Finding the strain along [100] under uniaxial stress that gives AlGaIn4N6 (Cm) a chosen band gap

At which strain along [100] under uniaxial stress does the band gap of AlGaIn4N6 (Cm) reach 0.90 eV, within 0.01 eV? Calculations with r2SCAN in VASP answer this. For this question the available settings are -3.6, -2.4, -1.2 and 0 %. No other values can be computed.

Starting at −1.2 %, the calculation gives 0.97 eV.

The value is too high, but one run alone does not show the direction. A run at 0 % follows and gives 1.01 eV.

A straight line through the last two runs reaches the target at about −3.3 %. The nearest available setting is −3.6 %, which gives 0.90 eV.

This is within the tolerance of the target, so the search ends after three runs.